Goal: a band gap of 2.8 eV, within 0.2 eV. Candidates: 11 crystals that contain oxygen. Method: revPBE in Quantum ESPRESSO 7.5, one candidate per run.

We already have the mean atomic mass for all candidates. They are listed here.

```
candidate	mean atomic mass (u)
LaAlO3 (R-3c)	43
HgGeO3 (R-3c)	64
CdAl2O4 (spinel)	33
ZnO (zinc blende)	41
SiO2 (I4_1/amd)	20
CaO (rock salt)	28
LaYAl2O6 (R32)	38
SiGeO4 (I-4)	27
PbZrO3 (cubic perovskite)	69
GaBiO3 (R-3c)	65
HfPbO3 (cubic perovskite)	87
```

Earlier results for crystals that contain oxygen give a useful rule. A higher mean atomic mass mostly comes with a smaller band gap. So the mean atomic mass guides the choice.

The first candidate is ZnO. Its band gap comes out at 0.7 eV. The result is below the target. Next: a crystal with a lower mean atomic mass, namely SiO2 (20 u). Result: 5.8 eV. From a straight line through the two most recent points, a mean atomic mass of about 32 u is expected to meet the target. Among those left, CdAl2O4 (33 u) is nearest, and its result is 2.7 eV. So this is the crystal we were looking for.